The aim is to find, among 11 crystals of space group R-3, one with an effective electron mass of 0.96 mₑ, within 0.05 mₑ. Candidates are calculated one at a time with PBEsol in CP2K.

Earlier calculations give the band gap for each candidate, as listed below.

```
candidate,band gap (eV)
La2YAlO6,4.5
TaNbAg2O6,1.3
La2LuAlO6,4.4
ZrCu2WO6,0.5
CdPtH6,0.9
ScInO3,2.8
AlGaS3,1.4
La2ScAlO6,4.5
Li2TaNbO6,2.8
La2SnPbO6,2.4
CaMnC2O6,2.3
```

For crystals of space group R-3, earlier results indicate that the effective electron mass is mostly larger where the band gap is larger, which informs the choice of candidate.

Starting with TaNbAg2O6, the effective electron mass comes out as 0.44 mₑ. Too low. Next comes ScInO3, whose band gap is larger at 2.8 eV, and it gives 0.44 mₑ. La2LuAlO6 follows, as its band gap of 4.4 eV is larger and the last result was too low. The result is 0.96 mₑ. With the target of 0.96 mₑ met within the tolerance, this crystal is the one that was looked for.